## Crystals of space group Cmmm selected by their maximum zone-centre phonon frequency without LO shift

The aim is to find, among 10 crystals of space group Cmmm, a crystal with a maximum zone-centre phonon frequency without LO shift of 366 cm⁻¹, allowing 20 cm⁻¹. Calculations with PBEsol in the unnamed code are done for one candidate after another. For each candidate, the table below lists the mean nearest-neighbour distance obtained in earlier calculations.

```
candidate   mean nearest-neighbour distance (Å)
Ti3GeO8                                  1.9194
TiWO4                                    1.9686
KBiF4                                    2.3087
V5Al                                     2.4961
Ta3VC4                                   2.1714
HfTaMo4                                  2.7281
Cu3Rh                                    2.5617
HfTi2Pb3O9                               2.0876
TaVSe5                                   2.3510
SbPO4                                    1.7979
```

For crystals of space group Cmmm, earlier results indicate that the maximum zone-centre phonon frequency without LO shift is mostly lower where the mean nearest-neighbour distance is larger. This relation helps in choosing which candidate to try.

1. We begin with TiWO4, for which the calculation gives 688 cm⁻¹.
2. As the value is too high, the next candidate should have a larger mean nearest-neighbour distance. For TaVSe5, with 2.3510 Å, the calculation gives 332 cm⁻¹.
3. Fitting a straight line to the last two results places the target at a mean nearest-neighbour distance of about 2.3145 Å. Among those left, KBiF4 with 2.3087 Å comes closest, and the calculation returns 441 cm⁻¹.

The search can be summarised briefly. Its guiding rule and the values found so far indicate a mean nearest-neighbour distance between 2.3087 Å and 2.3510 Å for the wanted crystal. No candidate left to try has a value in that window, and so the search concludes without a result. Across the three runs, the value nearest the mark was 332 cm⁻¹, obtained for TaVSe5.